The target was an effective electron mass of 0.41 mₑ, within 0.06 mₑ. The candidates were 11 crystals of three elements. I calculated one at a time, with PBEsol+U in VASP 6.6.1. I didn't relax the structures with the method used here. They had been relaxed with r2SCAN beforehand.

Here is the minimum direct gap of each candidate from earlier calculations.

```json
[
  {"candidate": "KCuO", "structure": "I4/mmm", "minimum direct gap (eV)": 1.852},
  {"candidate": "NaCuO", "structure": "I4/mmm", "minimum direct gap (eV)": 1.827},
  {"candidate": "HfSi3O8", "structure": "C222", "minimum direct gap (eV)": 4.816},
  {"candidate": "Mg2SeS", "structure": "R3m", "minimum direct gap (eV)": 2.643},
  {"candidate": "CuSbF4", "structure": "R-3m", "minimum direct gap (eV)": 2.829},
  {"candidate": "TiRuO3", "structure": "R3c", "minimum direct gap (eV)": 0.724},
  {"candidate": "SnSiO4", "structure": "Imm2", "minimum direct gap (eV)": 2.871},
  {"candidate": "CsCuO", "structure": "I4/mmm", "minimum direct gap (eV)": 1.560},
  {"candidate": "Cd2SeS", "structure": "R3m", "minimum direct gap (eV)": 0.586},
  {"candidate": "RbCuO", "structure": "I4/mmm", "minimum direct gap (eV)": 1.608},
  {"candidate": "Zr3HfO8", "structure": "C222", "minimum direct gap (eV)": 3.993}
]
```

For crystals of three elements, earlier results show a clear trend. A larger minimum direct gap usually means a larger effective electron mass. So I picked candidates with that in mind. The first candidate was HfSi3O8. Its effective electron mass came out at 2.01 mₑ. The value was too high, so the next candidate needed a smaller minimum direct gap. RbCuO has 1.608 eV. Its result was 0.54 mₑ. A linear estimate from the last two results points to a minimum direct gap near 1.324 eV. The closest remaining candidate is CsCuO (1.560 eV). The result was 0.43 mₑ. This one fits, so I stopped here.